## Screening crystals that contain lead for a given minimum direct gap

Which of 9 crystals that contain lead has a minimum direct gap of 3.1 eV, within 0.1 eV? The minimum direct gap is calculated for one candidate at a time, with LAK in VASP. The crystal structures had been relaxed with HSE06 before these calculations. The table lists the candidates with their known mean atomic mass.

```json
[
  {"candidate": "BeHg2PbTe4 (R3m)", "mean atomic mass (u)": 141},
  {"candidate": "SiPb6O8 (F-43m)", "mean atomic mass (u)": 93},
  {"candidate": "MgHg2PbTe4 (R3m)", "mean atomic mass (u)": 143},
  {"candidate": "SnPb4TeSe4 (R3m)", "mean atomic mass (u)": 139},
  {"candidate": "Pb7Se2S5 (C2/m)", "mean atomic mass (u)": 126},
  {"candidate": "ZnHg2PbTe4 (R3m)", "mean atomic mass (u)": 148},
  {"candidate": "MgSn2Pb2Se5 (Imm2)", "mean atomic mass (u)": 107},
  {"candidate": "SnPbO3 (I4/mcm)", "mean atomic mass (u)": 75},
  {"candidate": "Ba3Zr2PbO9 (P-3m1)", "mean atomic mass (u)": 63}
]
```

Among crystals that contain lead, a higher mean atomic mass mostly goes with a smaller minimum direct gap, according to earlier results. The search made use of this.

1. The first calculation, for Ba3Zr2PbO9, gives 3.9 eV.
2. The result is too high. The next crystal, SnPbO3, has a higher mean atomic mass of 75 u. It yields 3.1 eV.

This is the crystal that was looked for. No further crystals were checked.